## Crystals of space group P3m1 that contain sulfur: selection by band gap

Which of 12 crystals of space group P3m1 that contain sulfur has a band gap of 0.357 eV, within 0.060 eV? Candidates are run in turn with PBE in FLEUR. Prior to these calculations, all structures had been relaxed with PBEsol.

For guidance, the mean atomic mass of each candidate is known and tabulated here.

| candidate | mean atomic mass (u) |
|---|---|
| Mn2PdSe2S | 68 |
| Hg3SeS2 | 124 |
| SnPbSeS | 109 |
| ZnCdHg2S4 | 88 |
| Cd2SeS | 84 |
| Hg2SeS | 128 |
| ZnPbSeS | 96 |
| Hg2TeS | 140 |
| Zn2SeS | 60 |
| LiInS2 | 46 |
| AlAgS2 | 50 |
| Cd3SeS2 | 80 |

In earlier results for crystals of space group P3m1 that contain sulfur, mean atomic masses and band gaps mostly moved in opposite directions: a higher mean atomic mass, a smaller band gap. This trend guides the selection here.

The search begins with Hg2SeS, for which the result is 0.000 eV. The result is too low. SnPbSeS, with a lower mean atomic mass (109 u), follows and gives 0.000 eV. The value falls short of the target. Next is ZnCdHg2S4, which has a lower mean atomic mass (88 u). Result: 0.368 eV. The value agrees with 0.357 eV within tolerance, which identifies this crystal as the one being searched for.